At which biaxial strain in the (0001) plane does the volume per atom of ZnCO3 (R-3c) reach 9.869 Å³, within 0.010 Å³? We answer this with calculations using MACE-MPA-0 in MACE 0.3.16. Settings in between cannot be run. The allowed settings are 0, +0.75, +1.5 and +2.25 %.

We start at +2.25 %. The result is 10.123 Å³. The last result was too high. The next step follows from the fact that stretching a crystal usually gives it more volume. We therefore try +0.75 %. The run gives 9.954 Å³. The last two runs give a linear estimate of about 0.00 %. The nearest available setting is 0 %. There we get 9.872 Å³. The tolerance is met. The search took three runs in total.

Every run from this section appears in the following table. The rows follow the order of the runs.

| strain (%) | volume per atom (Å³) |
|---|---|
| 2.25 | 10.123 |
| 0.75 | 9.954 |
| 0 | 9.872 |